## Searching crystals of two elements for a target minimum direct gap

Here the question is which of 13 crystals of two elements gives a minimum direct gap of 3.069 eV. A deviation of 0.400 eV is allowed. The minimum direct gap is calculated candidate by candidate, using G0W0@LDA in ABINIT. These calculations used fixed structures. They had been relaxed earlier with rev-vdW-DF2. For each candidate, the mean atomic mass is known in advance. It is shown below.

| candidate | structure | mean atomic mass (u) |
|---|---|---|
| PbS | rock salt | 120 |
| SnSe2 | CdI2 type | 92 |
| BN | NiAs type | 12 |
| GeTe | wurtzite | 100 |
| PbTe | rock salt | 167 |
| GeTe | rock salt | 100 |
| PbSe | P6_3/mmc | 143 |
| BN | P-6m2 | 12 |
| BN | wurtzite | 12 |
| GeS | R3m | 52 |
| BN | zinc blende | 12 |
| BN | P6_3/mmc | 12 |
| GaN | P6_3/mmc | 42 |

Earlier results for crystals of two elements show a trend. Those with a higher mean atomic mass mostly have a smaller minimum direct gap. This guides the choice.

The first calculation is for GeTe (wurtzite). It gives a minimum direct gap of 1.218 eV. The value is too low. The next crystal, GeS, has a lower mean atomic mass: 52 u. It gives 0.468 eV. Against the rule of thumb, GeS moved the result away from the target. The mean atomic mass is not the only factor. The search continues. As the result lies below the target, the search continues with BN (NiAs type), where the mean atomic mass is lower at 12 u, and obtains 5.888 eV. Draw a straight line through the last two results. It reaches the target near a mean atomic mass of 33 u. The closest remaining candidate is GaN, with 42 u. Its result is 2.980 eV. That is close enough to 3.069 eV. So this crystal is the answer. It took four runs.